### The biaxial strain in the (001) plane needed for a given in-plane stress of Hf4CN2 (Cmme)

This section finds the biaxial strain in the (001) plane at which the in-plane stress of Hf4CN2 (Cmme) comes to -5.3 GPa, within 0.5 GPa, using calculations with SevenNet-0 in SevenNet. Calculations are available only at -1.6, -0.8, +0.8 and +1.6 %.

Starting at +1.6 %, the result is 4.6 GPa. So far the value is too high. It is known that more stretching needs more tensile stress, and this points to -0.8 % as the next setting. The calculation there gives -2.5 GPa. By a linear estimate from the last two runs, the target lies at about -1.75 %. The closest setting that can be used is -1.6 %, and it gives -5.2 GPa. The result is within the tolerance, and with that the search is complete after three runs.